Which of 15 films that contain arsenic has an electron affinity of 4.16 eV, within 0.07 eV? We calculate the electron affinity with HSE03 in VASP, one candidate at a time. Structure relaxation precedes these calculations and uses PBE. From earlier calculations, the candidates have the following band gaps:

```
candidate          crystal structure                    film  band gap (eV)
Li3As(110)                     Fm-3m                  19.5 Å           1.64
In3Sb2As(100)                  I-4m2                   9.2 Å           0.99
GaInAs2(11-20)                  P3m1                   8.4 Å           1.59
Mg2As2O7(110)                   C2/m                  15.5 Å           4.82
Al2In3As4P(010)                   Cm                   6.3 Å           0.99
GaIn2SbAs2(010)                 Imm2                  19.6 Å           0.66
AlIn2Sb2As(11-20)               P3m1                   9.0 Å           1.28
ZnSnAsP(010)                      Cc                  12.3 Å           0.99
AlAs(10-10)                 wurtzite                   3.5 Å           3.00
NaMgAs(001)                   P4/nmm                  14.4 Å           1.48
AlBSbAs(11-20)                   R3m                   7.8 Å           1.09
RbAsF6(11-20)                    R-3                  11.7 Å           7.03
In2AsP(11-20)                   P3m1                  10.7 Å           1.45
Al2In2AsP3(11-20)                  –  8 Å, As at the surface           1.93
AlInSbAs(11-20)                  R3m                   4.4 Å           1.97
```

For films that contain arsenic, earlier results link a larger band gap to a smaller electron affinity in most cases. The search uses this to pick candidates.

We start with NaMgAs(001). Its electron affinity comes out as 1.77 eV.

That is too low, so the next candidate has a smaller band gap: GaIn2SbAs2(010), at 0.66 eV. It gives 4.14 eV.

The value falls within the tolerance, which makes this the crystal the search looks for.